## Searching crystals that contain magnesium for a target minimum direct gap

The question is which of 14 crystals that contain magnesium has a minimum direct gap of 4.308 eV, within 0.200 eV. The minimum direct gap is calculated with LDA in VASP, one candidate at a time.

For all candidates, the mean atomic mass is available beforehand:

```
candidate           mean atomic mass (u)
MgSiO3 (Cmcm)                      20.08
SrMg2N2 (P-3m1)                    32.85
Mg2Zn3Te4Se (Imm2)                 83.41
Mg3Cd4HgSe8 (Pm)                   84.68
MgH2 (rutile)                       8.77
Mg5SeS4 (I4/mmm)                   32.87
MgZn2CdO4 (P3m1)                   41.43
LaMgAlO4 (I4mm)                    36.31
MgZn4HgS6 (R3m)                    56.56
MgPbSe2 (P3m1)                     97.36
MgZnF4 (Cmmm)                      27.61
MgZn3Se3S (Pm)                     61.18
MgCd3Te2Se2 (P3m1)                 96.83
Mg2PtO4 (Imma)                     43.96
```

For crystals that contain magnesium, earlier results link a higher mean atomic mass with a smaller minimum direct gap in most cases, which indicates where to look next.

For MgZn3Se3S, the first candidate, the result is 1.548 eV. A value that is too low calls for a lower mean atomic mass, so MgH2, whose mean atomic mass is 8.77 u, is calculated next, giving 4.377 eV. This crystal is the one sought, which ends the search after two runs.